The aim is to find the biaxial strain in the (001) plane at which Ge2TeS (Pm) has a band gap of 0.327 eV, to within 0.020 eV. Calculations were performed with PBEsol using FLEUR. All calculations start from structures previously relaxed with PBE. The search is restricted to the computed settings, namely -1.6, 0, +0.8 and +1.6 %.

The run at -1.6 %, the first of the series, gives 0.000 eV.

A value that is too low at the outermost setting leaves only one direction open. This was the outcome of the first run, and the search continued with +0.8 %, which gave 0.225 eV.

From the last two points, a linear estimate puts the target at roughly +1.89 %. The nearest setting is +1.6 %, where the result is 0.317 eV.

This is within the tolerance, and the search ends here.